A crystal with a set mean nearest-neighbour distance, chosen from crystals that contain oxygen

This section searches 11 crystals that contain oxygen for one whose mean nearest-neighbour distance is 2.637 Å, within 0.020 Å. Each candidate is calculated in turn with PBEsol in VASP.

The candidates are listed below together with their known mean atomic masses.

```
candidate    structure  mean atomic mass (u)
Cs2AuO4         I4/mmm                  75.3
CuSbC2O6           R-3                  30.5
ZrMnO3             R-3                  38.8
Mg2ZrSnO6        Fm-3m                  35.5
VInO4           I4_1/a                  38.3
Pb4As2O         I4/mmm                 142.1
Ba3CdSn4O12       Pmm2                  59.6
RbYTiO4           I4mm                  40.9
Ba2VInO6         Fm-3m                  53.6
Y2HfTiO7            Cm                  46.9
Na3SbO4          I-43m                  31.8
```

Earlier results for crystals that contain oxygen show that those with a higher mean atomic mass mostly have a larger mean nearest-neighbour distance. This guides the choice of the next candidate. Y2HfTiO7 is calculated first. Its mean nearest-neighbour distance is 1.940 Å. This is too low, so a crystal with a higher mean atomic mass is next: Pb4As2O, whose mean atomic mass is 142.1 u. It gives 2.637 Å. With this, the search has found the crystal it was looking for after two runs.